The task is to find the strain along [0001] under uniaxial stress at which the density of Sc3In2N5 (R-3m) reaches 6.188 g/cm³, within 0.006 g/cm³, using PBEsol calculations in VASP. The available settings were limited to -3.6, -2.4, -1.2 and 0 %.

A first run is made at -3.6 % and gives 6.271 g/cm³. It is known that stretching a crystal usually lowers its density. With the current value too high, this points to -1.2 %, and the result there is 6.187 g/cm³. That result lies close enough to 6.188 g/cm³, so no further run is needed.